The lattice parameter a of Bi3SbTe4S2 (Cm) depends on the share of Te replaced by Se. Which share of Te replaced by Se gives 19.03 Å, within 0.05 Å? rev-vdW-DF2 calculations in VASP are used to find out. Runs are available only at 0, 25, 50, 75 and 100 %.

Starting at 0 % gives 19.97 Å. The first run used the setting at the end of the range, and its value was too high. Only settings on one side remain. The next run uses 50 % and gives 19.67 Å.

The value moved the right way, not far enough. Going on to 75 % gives 19.31 Å. A linear estimate from the last two runs puts the target at about 94 %. The next run is at 100 %, the nearest setting. Result: 19.06 Å. This meets the target of 19.03 Å. No further runs.